Which of 12 crystals of four elements has a maximum zone-centre phonon frequency without LO shift of 352.73 cm⁻¹, to within 30.00 cm⁻¹? We calculate the maximum zone-centre phonon frequency without LO shift with PET-OMAD-S in UPET, one candidate at a time. We already have the volume per atom for each candidate from previous calculations:

\begin{tabular}{lrr}
\hline
candidate & structure & volume per atom (Å³) \\
\hline
Ge3Sn2Te4Se & Cm & 27.5 \\
Ga3In2AuBi6 & P3m1 & 33.7 \\
NbVSiC & R3m & 12.6 \\
Ga2InBAs4 & Pm & 21.5 \\
Sn6Te3Se2S & C2/m & 28.1 \\
YScAlN3 & C2/m & 11.5 \\
NaV2BiO7 & C2 & 15.0 \\
Hf2NbCN2 & I4mm & 11.4 \\
BiSb3Te4Se2 & Cm & 30.5 \\
Al2GaSbAs2 & P3m1 & 24.9 \\
YScInN3 & P3m1 & 12.6 \\
ZrSi2GeO8 & Pm & 9.4 \\
\hline
\end{tabular}

Earlier results for crystals of four elements show that those with a larger volume per atom mostly have a lower maximum zone-centre phonon frequency without LO shift. This guides the choice of the next candidate. The search begins with NbVSiC, which gives 680.35 cm⁻¹. Too high. The next candidate, Ga2InBAs4, has a larger volume per atom (21.5 Å³) and gives 580.11 cm⁻¹. The result lies above the target. We therefore move to Ge3Sn2Te4Se, with a larger volume per atom of 27.5 Å³, and obtain 164.21 cm⁻¹. A linear estimate based on the last two results suggests a volume per atom of about 24.8 Å³. We therefore calculate Al2GaSbAs2, whose volume per atom of 24.9 Å³ is the nearest remaining, and find 354.53 cm⁻¹. This result is within the tolerance of the target value, so the search stops, having needed four runs.